The task is to find the strain along [110] under uniaxial stress that brings the transverse strain of Cu3AsS4 (P-43m) to −0.554 %, within 0.060 %. Each run is a calculation with HISS in the unnamed code. Only the settings -2, -1, +1 and +2 % are available for the calculations.

Step 1: run at −2 %. The value is 0.597 %. Physics helps here: a crystal that is stretched in one direction usually shrinks across it. The current value is too high. So we move to +1 %. Its result is −0.292 %. We draw a straight line through the last two results. It meets the target near +1.9 %. We run at +2 %, the closest setting, and get −0.581 %. This lies within the tolerance, so we are done.